# The biaxial strain in the (001) plane that gives Co3Ni2IrRu2 (Pmmm) a chosen in-plane stress

Here, PBEsol calculations in VASP locate the biaxial strain in the (001) plane that gives Co3Ni2IrRu2 (Pmmm) an in-plane stress of 5.2 GPa to within 0.6 GPa. Only the settings -1.5, -0.75, +0.75 and +1.5 % are available for this search.

A first run at −0.75 % returns −3.1 GPa.

The current value is too low. It is known that more stretching needs more tensile stress. This points the search to +0.75 %, and the run there gives 2.8 GPa.

A straight line through the last two runs reaches the target at about +1.36 %. The nearest available setting is +1.5 %, and it gives 5.4 GPa.

With this result inside the tolerance, the search concludes after three runs.